## Identifying a crystal with a specified band gap among crystals of space group C2

This section searches 10 crystals of space group C2 for a band gap of 4.8 eV, with a tolerance of 0.1 eV. The band gap of each candidate is computed in turn with SIESTA 5.4.2 at the RPBE level. The geometries were taken from earlier relaxations with PBEsol.

Each candidate is listed below with its known mean atomic mass.

```json
[
  {"candidate": "CdSi2SnO7", "mean atomic mass (u)": 36.3},
  {"candidate": "LaYTa2O8", "mean atomic mass (u)": 59.8},
  {"candidate": "CdSi2GeO7", "mean atomic mass (u)": 32.1},
  {"candidate": "Si3CO8", "mean atomic mass (u)": 18.7},
  {"candidate": "Si3GeO8", "mean atomic mass (u)": 23.7},
  {"candidate": "LuSbAs", "mean atomic mass (u)": 123.9},
  {"candidate": "Ge3CO8", "mean atomic mass (u)": 29.8},
  {"candidate": "LuYTa2O8", "mean atomic mass (u)": 62.8},
  {"candidate": "TiSiO4", "mean atomic mass (u)": 23.3},
  {"candidate": "CdSi2PbO7", "mean atomic mass (u)": 44.3}
]
```

Among crystals of space group C2, a higher mean atomic mass has mostly gone together with a smaller band gap in earlier results, and the choice was made accordingly.

LuYTa2O8 is calculated first. Its band gap is 4.1 eV.

The value is under the target. Next is CdSi2PbO7, whose mean atomic mass is lower, at 44.3 u. The result is 1.3 eV.

For CdSi2PbO7, the result moved away from the target despite the rule of thumb. This indicates that mean atomic mass alone is not decisive. Because the result is too low, Si3CO8 is calculated next, as its mean atomic mass of 18.7 u is lower. It gives 6.1 eV.

From the last two results, a linear estimate gives roughly 25.6 u for the mean atomic mass. The candidate left that comes nearest is Si3GeO8 (23.7 u). It gives 4.8 eV.

The search ends here, as this crystal fits the target. In total, four runs were made.